The aim is to find, among 14 crystals of space group Pmm2, one whose volume per atom is 21.048 Å³ to within 0.300 Å³. Each candidate is calculated in turn with PBE, using CP2K.

Below is the mean atomic mass for all candidates, known before the search starts.

| candidate | mean atomic mass (u) |
|---|---|
| TiTa2MoSi8 | 61 |
| RbLiTa2O6 | 55 |
| Ca2ScNbO6 | 31 |
| ZrHf2Al | 119 |
| Ba2ZnGeO5 | 55 |
| MoGeSnC | 75 |
| VGeSnC | 64 |
| TaGeSnC | 96 |
| Si3Ge3SnC | 54 |
| NbGeSnC | 74 |
| GeSn2Pb | 129 |
| BaSrZrTiO6 | 46 |
| TaVSnC | 91 |
| TiMoSnC | 69 |

For crystals of space group Pmm2, earlier calculations suggest that the mean atomic mass and the volume per atom tend to rise together: a higher mean atomic mass mostly means a larger volume per atom. That guides which candidate to try.

The first candidate is TaGeSnC, and its volume per atom comes out as 20.281 Å³. Below the target. ZrHf2Al has a higher mean atomic mass, 119 u, and gives 21.221 Å³. So this is the one, and no further candidates need checking.